Worked exercise: using r2SCAN in VASP 6.6.1, determine the pressure for which the volume per atom of CoSi2 (fluorite) equals 12.14 Å³ to within 0.02 Å³. It should be borne in mind that the computations are limited to 0, 2, 4 and 6 GPa.

The first run, at 0 GPa, gives 12.50 Å³. It is known that pressure lowers the volume per atom. With the present result too high, that points us towards 4 GPa, and the calculation there gives 12.26 Å³.

A straight line through the last two runs reaches the target at about 6.0 GPa. The nearest available setting is 6 GPa, which gives 12.15 Å³. That result is close enough to the target of 12.14 Å³, and the search ends after three runs.